Which biaxial strain in the (001) plane gives SrHfO3 (I4/mcm) a density of 7.79 g/cm³, within 0.02 g/cm³? Each run is a PBEsol calculation in VASP. Calculations can be done at -2.25, -1.5, -0.75 and 0 % only.

The first run, at -2.25 %, gives 8.03 g/cm³. Current value: too high. It is known that stretching a crystal usually lowers its density. This points to -0.75 % as the next setting, and it gives 7.85 g/cm³. A straight line through the last two runs reaches the target at about -0.25 %. Nearest available setting: 0 %, giving 7.76 g/cm³. The target of 7.79 g/cm³ falls between the results of two adjacent settings, -0.75 % and 0 %. Both miss the tolerance, so the search stops without a match. The best available is 0 % at 7.76 g/cm³. A linear estimate places the target at about -0.25 %.

Runs, in the order made:

| strain (%) | density (g/cm³) |
|---|---|
| -2.25 | 8.03 |
| -0.75 | 7.85 |
| 0 | 7.76 |